# Screening crystals of four elements for a specified effective hole mass

This record addresses the following question: which of 10 crystals of four elements has an effective hole mass of 0.688 mₑ, within 0.020 mₑ? The effective hole mass is calculated for one candidate at a time with mBJ in VASP. Before the present calculations, each structure was relaxed with PBEsol.

For reference, the minimum direct gaps of the candidates, taken from earlier calculations, are as follows.

| candidate | minimum direct gap (eV) |
|---|---|
| Sc5GaInN7 (Cm) | 2.053 |
| Zn2HgSe2S (I-4m2) | 1.650 |
| K2Ag2TeSe (P4mm) | 1.958 |
| MgScGaO4 (R3m) | 5.432 |
| ScAlGaN3 (I4mm) | 1.796 |
| Li2InBiS4 (C2/m) | 2.638 |
| K3Na3Au6As4 (Cm) | 0.978 |
| YScGaN3 (Imm2) | 2.531 |
| CdPb3Se3S (R3m) | 1.107 |
| MgZn2SeS2 (P3m1) | 3.286 |

For crystals of four elements, earlier results indicate that minimum direct gap and effective hole mass mostly rise together. Candidates with a larger minimum direct gap are therefore expected to have a larger effective hole mass.

1. The search starts with Zn2HgSe2S, which gives 0.391 mₑ.
2. This result is too low. A crystal with a larger minimum direct gap is therefore next. This is Li2InBiS4, with a minimum direct gap of 2.638 eV. It gives 0.684 mₑ.

With this result the target of 0.688 mₑ is met within the tolerance, and this crystal is therefore the answer.